Pressure as a handle on the lattice parameter c of Ga2TeSe (P-6m2)

For Ga2TeSe (P-6m2), we want the pressure that gives a lattice parameter c of 16.0575 Å within 0.0500 Å. Calculations with r2SCAN+D3(BJ) in the unnamed plane-wave code settle this. Keep in mind that runs can be done only at 0, 1, 2, 3 and 4 GPa.

We start at 0 GPa and obtain 16.4417 Å.

Because pressure usually shortens the lattice parameters, a value that is too high calls for 2 GPa next. This run gives 15.8151 Å.

A straight line through the last two runs reaches the target at about 1.2 GPa. The nearest available setting is 1 GPa, which gives 16.0649 Å.

That is within the tolerance, which ends the search after three runs.